Goal: find the biaxial strain in the (001) plane at which the mean nearest-neighbour distance of Si7Ge3C4 (Imm2) reaches 2.0145 Å, within 0.0010 Å. We run MACE-MPA-0 calculations in MACE. The setup allows runs at -3.6, -2.4, -1.2 and 0 % and at no other settings.

At 0 % the calculation returns 2.0212 Å. The current value is too high. Because stretching a crystal usually moves its atoms apart, the search continues with -1.2 % and gets 2.0141 Å.

The result falls within the tolerance, and the search ends. An interpolation between the runs puts an exact 2.0145 Å near -1.13 %.